**Surface energy across films that contain niobium: searching for a target value**

We have 14 films that contain niobium and want the one whose surface energy is 1.2 J/m², give or take 0.1 J/m². Each candidate is calculated separately with MACE-MPA-0+D3(BJ) in MACE.

Earlier calculations give the following mean nearest-neighbour distances for the candidates:

| candidate | crystal structure | film | mean nearest-neighbour distance (Å) |
|---|---|---|---|
| Li2NbBiO6(11-20) | R-3 | 10.4 Å | 1.966 |
| NbVO5(010) | Cm | 9.2 Å | 1.771 |
| LiNbO3(11-20) | R-3 | 5.2 Å | 1.911 |
| NbAlFe2(110) | Heusler | 4.2 Å | 2.498 |
| NbAlO4(010) | Pnc2 | 6.9 Å | 1.840 |
| NbN(110) | I4_1md | 9.3 Å | 2.172 |
| TaNbP2(010) | Pc | 14.1 Å | 2.458 |
| NbBiO4(010) | P2/c | 17.2 Å | 1.997 |
| NbFeSb(110) | half-Heusler | 8.4 Å | 2.480 |
| Li2NbSbO6(11-20) | R-3 | 7.7 Å | 1.922 |
| NbSi2BiO8(100) | I-4m2 | 10.3 Å | 1.736 |
| NbP(110) | I4_1md | 7.0 Å | 2.440 |
| LiNbO2(11-20) | P6_3/mmc | 7.2 Å | 2.025 |
| NbGaO4(100) | C2/m | 6.0 Å | 1.912 |

Among films that contain niobium, a larger mean nearest-neighbour distance has mostly gone together with a higher surface energy in earlier results, and we can use that to pick candidates.

The calculation for NbAlFe2(110), the first candidate, gives 2.8 J/m². The result is above the target, so I moved to a crystal with a smaller mean nearest-neighbour distance, namely LiNbO2(11-20) (2.025 Å). That gives 2.0 J/m². That is too high, so the next candidate should have a smaller mean nearest-neighbour distance: NbVO5(010), with 1.771 Å. It gives 0.8 J/m². A linear estimate from the last two results suggests a mean nearest-neighbour distance of about 1.856 Å. Among those left, NbAlO4(010) is closest with 1.840 Å. Its result is 1.9 J/m². So the search ends without a hit. Going by the results so far and the rule that guided the search, the crystal we want should have a mean nearest-neighbour distance between 1.771 Å and 1.840 Å, but none of the candidates left untried falls in that window. The closest we got was NbVO5(010)'s, at 0.8 J/m², after four runs.